I had 11 crystals that contain lanthanum and wanted one with a band gap of 3.08 eV, give or take 0.10 eV. Using PBE in PySCF 2.15.1, I calculated the band gap for one candidate after another. I used crystal structures that had already been relaxed with r2SCAN. Here is the mean atomic mass of each candidate, known in advance:

| candidate | structure | mean atomic mass (u) |
|---|---|---|
| LaZn3Pb2 | P6/mmm | 124.91 |
| LaAlO3 | R-3c | 42.78 |
| LaP | rock salt | 84.94 |
| LaSc2AlO6 | P-3m1 | 35.18 |
| LaZn3Si2 | P6/mmm | 65.20 |
| LaSc2BiO6 | P4/mmm | 53.38 |
| La2In | P6_3/mmc | 130.88 |
| LaLuSc2O6 | P-3m1 | 49.98 |
| LaCu2Sn2 | P4/nmm | 100.68 |
| LaNbO4 | P-4m2 | 49.30 |
| LaYSc2O6 | P4/mmm | 41.37 |

In earlier results for crystals that contain lanthanum, a higher mean atomic mass is mostly paired with a smaller band gap. I used that pattern to decide which candidate to try.

First up is LaZn3Si2, with a band gap of 0.00 eV.

The result is below the target, so I picked LaSc2AlO6, whose mean atomic mass is lower at 35.18 u. It gives 3.10 eV.

That meets the target of 3.08 eV, so this crystal is the one.